The question is this. At which pressure does the mean nearest-neighbour distance of Zn3CdTe3Se (P3m1) reach 2.557 Å, within 0.003 Å? Calculations with Stillinger-Weber in LAMMPS 22 Jul 2025 will answer it. Runs are possible at 0, 1.5, 3 and 4.5 GPa, and at no other setting.

The search starts at 0 GPa, which gives 2.617 Å. So far the result is too high. It is known that pressure usually brings the atoms closer together. The search therefore moves to 3 GPa. The value there is 2.573 Å. A linear estimate from the last two results points to about 4.1 GPa. We take the closest setting, 4.5 GPa, and obtain 2.557 Å. The result is close enough to 2.557 Å. The search is complete after three runs.